You want to know which of 13 films with (001) faces comes to a density of states near the Fermi level of 1.71 states/eV per atom, give or take 0.07 states/eV per atom. I work through them one at a time with r2SCAN+SOC in the unnamed code. The mean nearest-neighbour distance of each candidate is known from earlier calculations and appears in the table below.

```
candidate,crystal structure,film,mean nearest-neighbour distance (Å)
Cu3Sn(001),Pmmn,9.6 Å,2.571
Y(001),–,"10 Å, Y at the surface",3.474
ZrN(001),rock salt,9.1 Å,2.206
AlAuHg(001),–,"9 Å, Hg at the surface",2.806
InTe(001),rock salt,9.4 Å,3.091
Nb2W(001),I4/mmm,9.7 Å,2.747
HfC(001),rock salt,13.9 Å,2.273
ThB12(001),Fm-3m,7.6 Å,1.763
LaY(001),–,"10 Å, La at the surface",3.517
Pt(001),fcc,3.9 Å,2.709
Pd(001),fcc,9.7 Å,2.749
Hf2TiCN2(001),I4/mmm,13.7 Å,2.182
Ta4NbC4(001),I4/m,4.4 Å,2.148
```

Earlier results for films with (001) faces show that those with a larger mean nearest-neighbour distance mostly have a higher density of states near the Fermi level, and I use that to guide the choice.

For ZrN(001), the first candidate, the density of states near the Fermi level comes out at 0.47 states/eV per atom.

The value is too low. Next is InTe(001), with a larger mean nearest-neighbour distance of 3.091 Å, and it gives 0.40 states/eV per atom.

InTe(001) goes the wrong way, contrary to the rule of thumb. The mean nearest-neighbour distance alone does not decide the result. Since the result lies below the target, I pick LaY(001), whose mean nearest-neighbour distance is larger at 3.517 Å. It gives 1.71 states/eV per atom.

It falls within the tolerance, so this crystal is the one, found after three runs.